## Adjusting thickness of a film with (110) faces to reach a target mean nearest-neighbour distance in GaCuSe2 (I-42d)

Target for this search: a mean nearest-neighbour distance of 2.411 Å for GaCuSe2 (I-42d), within 0.001 Å, set by choosing the thickness of a film with (110) faces. The runs are done with MACE-MPA-0 in MACE. For now, the runs are limited to the settings 5.9, 9.8, 13.8 and 17.7 Å.

A first run at 17.7 Å comes out at 2.418 Å. Starting from an end setting gave a result that is too high. The search therefore proceeds in the one direction left open, to 9.8 Å, where the result is 2.399 Å.

With the target between the values at 9.8 Å and 17.7 Å, a run at 13.8 Å follows, giving 2.411 Å. This lies within the tolerance, so the search ends here.

Listed here, in the order they were made, are all the runs covered in this report.

\begin{tabular}{lr}
\hline
thickness (Å) & mean nearest-neighbour distance (Å) \\
\hline
17.7 & 2.418 \\
9.8 & 2.399 \\
13.8 & 2.411 \\
\hline
\end{tabular}